We sought the share of Ge replaced by Zr at which Si3Ge3N8 (R-3m) had a mean nearest-neighbour distance of 1.9069 Å, within 0.0030 Å, and answered the question with PET-OMat-S in UPET. Only the settings 0, 33.3, 66.7 and 100 % were open to calculation.

The value obtained in the first run, at 33.3 %, was 1.9170 Å. As the result lay above the target and the direction was not yet known, a second run was made at 0 %. This gave 1.8999 Å. No setting met the tolerance. The target of 1.9069 Å fell between the results for the adjacent settings 0 % and 33.3 %, of which 0 % came closer with 1.8999 Å. Linear interpolation placed the target at about 14 %.